# Finding the thickness of a film with (10-10) faces at which CdTe (wurtzite) attains a chosen minimum direct gap

Using PBE0@PBE in GPAW, I searched for the thickness of a film with (10-10) faces at which the calculated minimum direct gap of CdTe (wurtzite) equals 2.76 eV to within 0.03 eV. For the geometries, I used structures relaxed beforehand with a different method, r2SCAN. Calculations can be carried out only at the following settings: 4, 7.9, 11.9 and 15.9 Å.

The initial calculation at 4 Å resulted in 3.15 eV. Starting from an extreme setting gave a value that was too high. With every remaining setting on one side, 7.9 Å was tried next, and the result was 2.77 eV. This lies within the tolerance around the target of 2.76 eV, so I ended the search after two runs.